# Locating a target band gap among crystals of space group I4/mmm that contain oxygen

Calculations with HSE06@PBE in GPAW 26.7.0 are made for one candidate at a time, to find which of 12 crystals of space group I4/mmm that contain oxygen has a band gap of 1.13 eV within 0.20 eV. Prior to these calculations, the structures had been relaxed with PBE.

Known values of the mean atomic mass are given for all candidates in the following table.

```
candidate      mean atomic mass (u)
SrLi2Nb2O7                     33.3
Ca2SiO4                        24.6
Bi2SO2                         96.4
Bi2SeO2                       105.8
Ba2SrHf4SnO12                  69.3
Sr4TaNbAl2O12                  43.5
Sr4P2O                         61.2
BaSrTaInO6                     61.7
Ba4Sb2O                       115.5
Ca4TaNbAl2O12                  34.0
Ba4TaNbAl2O12                  53.5
Ba2HfO4                        73.9
```

It is known from earlier results for crystals of space group I4/mmm that contain oxygen that the band gap is mostly smaller when the mean atomic mass is higher. The search is directed accordingly. For SrLi2Nb2O7, taken first, the band gap is found to be 3.49 eV. As the value is too high, Ba2HfO4 is calculated next, its mean atomic mass being higher at 73.9 u. The result is 5.04 eV. For Ba2HfO4, the value departs from the target against expectation. Evidently more than the mean atomic mass matters, and further candidates are calculated. Since the target has been exceeded, Ba4Sb2O is chosen for its higher mean atomic mass of 115.5 u, and it gives 1.21 eV. This crystal is therefore the one sought, and the search is ended.